Finding a crystal with a chosen minimum direct gap among crystals that contain magnesium

Which of 17 crystals that contain magnesium has a minimum direct gap of 1.68 eV, within 0.20 eV? We calculate the minimum direct gap with PBEsol in Quantum ESPRESSO, one candidate after another. Earlier calculations give the volume per atom of each candidate, as the following table lists.

| candidate | structure | volume per atom (Å³) |
|---|---|---|
| Li2Mg2PN | R3m | 13.84 |
| MgCdHgSe3 | P3m1 | 27.75 |
| MgTiO3 | R3m | 11.60 |
| Mg4TeSe2S | Pm | 26.75 |
| Mg3CdO4 | Pm-3m | 10.63 |
| Mg2TiO4 | spinel | 10.52 |
| SrMgHfTiO6 | Pmm2 | 13.04 |
| MgZn3Hg2Se6 | Cm | 24.99 |
| MgCdS2 | Cm | 23.62 |
| Mg3Sn2O5 | I4/mmm | 13.88 |
| MgGe2SnN4 | Cm | 13.34 |
| Mg2PN3 | Cmc2_1 | 10.84 |
| Mg2C | antifluorite | 13.27 |
| Mg6TeSe2S3 | Cm | 25.28 |
| LaMgScO4 | I4mm | 12.12 |
| Mg2SeS | Cm | 24.26 |
| Mg2SeS | I-42d | 24.28 |

Earlier results for crystals that contain magnesium show that those with a larger volume per atom mostly have a smaller minimum direct gap. This guides the choice of candidates.

The search starts at MgCdHgSe3, whose minimum direct gap is 0.18 eV. The result is too low. A smaller volume per atom points to MgCdS2, with 23.62 Å³, and the calculation gives 1.98 eV. From a linear estimate through the last two results, the target lies at a volume per atom of about 24.31 Å³. The closest remaining crystal, Mg2SeS (I-42d) (24.28 Å³), gives 2.82 eV. The result for Mg2SeS (I-42d) goes against the rule of thumb and away from the target, showing that the volume per atom does not settle the question alone. We continue with Mg4TeSe2S, whose volume per atom is larger at 26.75 Å³, because the last result is too high. This yields 1.80 eV. The value lies within the tolerance, so this is the crystal in question and no further candidates need checking.